Among 11 crystals that contain gallium, one with a formation energy of -0.674 eV/atom within 0.020 eV/atom is sought. Candidates are calculated one after the other with PET-OMat-S+D3(BJ) using UPET 0.3.1. For each candidate, the volume per atom has been determined in previous calculations, as summarised in the table below.

```json
[
  {"candidate": "GaInTe2", "structure": "P3m1", "volume per atom (Å³)": 32.366},
  {"candidate": "Al4Ga2Sb4AsP", "structure": "P3m1", "volume per atom (Å³)": 26.334},
  {"candidate": "Ga4SeS3", "structure": "P-3m1", "volume per atom (Å³)": 22.239},
  {"candidate": "Al5GaIn6Se6S6", "structure": "P31m", "volume per atom (Å³)": 25.082},
  {"candidate": "Ga2In3P5", "structure": "C2", "volume per atom (Å³)": 23.233},
  {"candidate": "Ga5InSb6", "structure": "P3m1", "volume per atom (Å³)": 29.856},
  {"candidate": "Ga2InSe3", "structure": "Cm", "volume per atom (Å³)": 26.052},
  {"candidate": "GaIn5P6", "structure": "Pm", "volume per atom (Å³)": 24.612},
  {"candidate": "YScGaN3", "structure": "Imm2", "volume per atom (Å³)": 11.873},
  {"candidate": "GaInSeS", "structure": "P-6m2", "volume per atom (Å³)": 25.275},
  {"candidate": "Al5Ga3As8", "structure": "Cm", "volume per atom (Å³)": 22.836}
]
```

As earlier results for crystals that contain gallium show, those with a larger volume per atom mostly have a higher formation energy as well, and this relationship informs the order in which candidates are examined. As the first candidate, Ga5InSb6 is calculated, yielding a formation energy of -0.062 eV/atom. This value is too high, so a crystal with a smaller volume per atom is considered next: Al5Ga3As8, whose volume per atom is 22.836 Å³. It gives -0.365 eV/atom. The result is above the target, which points to a crystal with a smaller volume per atom. For Ga4SeS3, with a volume per atom of 22.239 Å³, the value obtained is -0.673 eV/atom. The result matches the target of -0.674 eV/atom within the tolerance, so this crystal is identified as the one sought.